## Crystals that contain hydrogen screened for a given band gap

The task was to find which of 10 crystals that contain hydrogen had a band gap of 3.1 eV, within 0.1 eV. The band gap was calculated with PBEsol+D3(BJ) in GPAW 26.7.0 for one candidate at a time. Before these calculations, the structures were relaxed with PBEsol.

The table below gives the mean atomic mass of every candidate, which was known beforehand.

<table>
<tr><th>candidate</th><th>mean atomic mass (u)</th></tr>
<tr><td>KP2HO6 (R32)</td><td>19.80</td></tr>
<tr><td>CuP2HO6 (R32)</td><td>22.25</td></tr>
<tr><td>LiHS (Pmc2_1)</td><td>13.34</td></tr>
<tr><td>AgP2HO6 (R32)</td><td>26.68</td></tr>
<tr><td>NaP2HO6 (R32)</td><td>18.19</td></tr>
<tr><td>LiP2HO6 (R32)</td><td>16.59</td></tr>
<tr><td>SrH2 (Pnma)</td><td>29.88</td></tr>
<tr><td>AgHS (Pmc2_1)</td><td>46.98</td></tr>
<tr><td>Na2HF (P4/mmm)</td><td>16.50</td></tr>
<tr><td>KHS (Pmc2_1)</td><td>24.06</td></tr>
</table>

For crystals that contain hydrogen, earlier results had shown that the mean atomic mass and the band gap mostly moved in opposite directions, with a higher mean atomic mass giving a smaller band gap. We relied on this when choosing.

We started with CuP2HO6, which gave 0.0 eV. With the result too low, we chose LiHS, whose mean atomic mass of 13.34 u was lower. Its calculation gave 3.3 eV. From the last two results, a linear estimate pointed to a mean atomic mass of about 13.88 u. Among the remaining candidates, Na2HF was closest, with 16.50 u, and its result was 3.4 eV. Against expectation from the rule of thumb, the value for Na2HF moved away from the target, so other factors besides mean atomic mass played a part. The search was continued. Since the value was too high, the next candidate had a higher mean atomic mass. This was NaP2HO6, with a mean atomic mass of 18.19 u, and it gave 1.7 eV. Because the last result was too low, LiP2HO6, with a lower mean atomic mass of 16.59 u, was calculated next and gave 3.1 eV. This crystal met the requirement, and no further candidates were checked.